Calculations with r2SCAN+D3(BJ) in VASP, one candidate at a time, are used to find which of 10 crystals of space group Amm2 that contain nitrogen has an effective electron mass of 0.52 mₑ, within 0.01 mₑ.

The table below lists the minimum direct gap for each candidate, taken from earlier calculations.

```
candidate,minimum direct gap (eV)
GaBAsN,2.0
Al3PN2,1.1
InBAsN,1.3
B3PN2,1.2
InB5P3N3,0.7
GaB5P3N3,0.8
Al3B5N8,3.1
AlB5P3N3,0.8
B2PN,1.4
AlBAsN,2.7
```

We can be guided by a trend seen before in crystals of space group Amm2 that contain nitrogen: those with a larger minimum direct gap mostly have a larger effective electron mass.

For the first candidate, InBAsN, we obtain an effective electron mass of 0.26 mₑ. Too low. We therefore choose AlBAsN, whose minimum direct gap is larger (2.7 eV), and find 0.52 mₑ. This is the crystal we were looking for, so the search ends after two runs.